### Thickness of a film with (100) faces as a means to set the surface energy of NbAs2 (C2/m)

For NbAs2 (C2/m), the surface energy is to reach 1.252 J/m², within 0.020 J/m². The thickness of a film with (100) faces needed for this is found with PBEsol calculations in VASP. The available runs are limited to 4.1, 8.1, 12.2 and 16.3 Å.

The first setting is 8.1 Å. It gives 1.609 J/m². This is above the target. A second run, at 12.2 Å, is needed to find the direction. It gives 1.655 J/m². The last step went the wrong way. The next run is at 4.1 Å, on the other side. It gives 1.261 J/m². This meets the target of 1.252 J/m² within the tolerance. The search is complete.

The following table gives every run in this section, in the order in which it was carried out.

| thickness (Å) | surface energy (J/m²) |
|---|---|
| 8.1 | 1.609 |
| 12.2 | 1.655 |
| 4.1 | 1.261 |